Among 15 crystals that contain gallium, the one with a minimum direct gap of 0.902 eV, within 0.100 eV, is sought. The minimum direct gap is calculated for one candidate at a time with r2SCAN in the unnamed code. The crystal structures were relaxed beforehand with PBEsol. The table below summarizes the mean atomic mass of each candidate, which does not need to be calculated.

```
candidate,structure,mean atomic mass (u)
AlGa2BN4,P3m1,29.16
Ga2In2SbP3,Cm,72.97
Al2GaInP4,R3m,45.30
YGaO3,C2/m,41.33
Al2Ga4AsP5,Pmm2,46.89
LuAl2GaO6,Cm,39.47
Sc2GaIn2N5,R3m,45.93
GaInAsP,Cm,72.61
Sc4GaInN6,Pm,37.37
AlGaAg2As2I2,C2,89.51
Al2GaInS6,Cm,43.09
Al2GaInN4,I-4,36.82
Sc3GaN4,C2/m,32.58
Sc4AlGaIn4N10,Pm,43.79
Al3Ga2SbAs4,R3m,64.18
```

Earlier results for crystals that contain gallium show that those with a higher mean atomic mass mostly have a smaller minimum direct gap. This was used to guide the choice of candidates. The first candidate is Sc4AlGaIn4N10, for which a minimum direct gap of 2.242 eV is obtained. As the value exceeds the target, a candidate with a higher mean atomic mass is chosen, namely GaInAsP (72.61 u), which yields 0.941 eV. This is within the tolerance of the target, 0.902 eV, and this crystal is therefore identified as the one sought. The search ended after two runs.